The question addressed here is what biaxial strain in the (0001) plane gives Bi3SbTe6 (R3m) a mean nearest-neighbour distance of 3.091 Å, allowing a deviation of 0.001 Å. It is answered by calculations with rev-vdW-DF2 in Quantum ESPRESSO. Runs can be carried out at -1.5, -1, -0.5 and 0 % and at no other settings.

At 0 %, the initial calculation yields 3.106 Å. The result up to this point is too high. Given that stretching a crystal usually moves its atoms apart, the setting −0.5 % is taken next, and it gives 3.101 Å.

A linear estimate from the last two results places the target near −1.50 %, so the next run is made at −1.5 %, yielding 3.091 Å. The result is within the tolerance, so no further runs are needed. The search required three runs in total.